Candidates are drawn from 10 crystals that contain arsenic, and for each in turn the elastic constant C13 is calculated with SevenNet-0 in SevenNet 0.13.0. The aim is a value of 32.17 GPa, within 1.00 GPa.

The volume per atom of each candidate is known from earlier calculations and is listed below.

| candidate | volume per atom (Å³) |
|---|---|
| In2AsP (P3m1) | 27.8 |
| Al2In3As4P (R3m) | 26.3 |
| Ga2AsP (R3m) | 22.2 |
| Li2Pt4BiAsO8 (P4mm) | 13.2 |
| Al3SbAs2 (I-4m2) | 25.5 |
| Ga7As2P5 (R3m) | 21.6 |
| Al5GaAs2N4 (P31m) | 14.5 |
| Ga2AsP (P-4m2) | 22.1 |
| AlBAsN (P3m1) | 12.6 |
| AlTlAsP (P3m1) | 26.2 |

Within crystals that contain arsenic, earlier work shows that a lower elastic constant C13 is mostly found together with a larger volume per atom, and candidates are chosen accordingly.

Starting with Ga7As2P5, one obtains 46.85 GPa. With the result above the target, Al3SbAs2 follows, having a volume per atom of 25.5 Å³, which is larger. Its result is 48.53 GPa. With Al3SbAs2, the search moves away from the target despite the rule of thumb, indicating that more than the volume per atom matters. With the result above the target, In2AsP follows, having a volume per atom of 27.8 Å³, which is larger. Its result is 32.63 GPa. This crystal meets the target within the tolerance and is the one sought, found after three runs.